The task is to find one of 8 crystals of space group C2/c whose effective hole mass is 2.7 mₑ, within 0.1 mₑ. The effective hole mass is obtained from calculations with PBE in CP2K, made for a single candidate at a time. It should be said that the structures were not relaxed in these calculations but had been relaxed beforehand with PBEsol. The table below gives the band gap of every candidate, taken from earlier calculations.

```
candidate,band gap (eV)
Pb2TeS5,0.488
NbAlO4,2.641
MgTeH2O5,2.654
Pb2TeO5,1.930
KSbO2,1.866
Ca2TeO5,2.495
Sn2TeO5,1.123
Cd2As3I,0.821
```

Among crystals of space group C2/c, a larger band gap has mostly gone together with a larger effective hole mass in earlier results. The search makes use of this tendency. Taking Sn2TeO5 as the first candidate, we obtain an effective hole mass of 1.0 mₑ. As the last result is too low, we move to MgTeH2O5, whose band gap is larger at 2.654 eV, and obtain 2.7 mₑ. With this value inside the tolerance, the crystal in question has been found.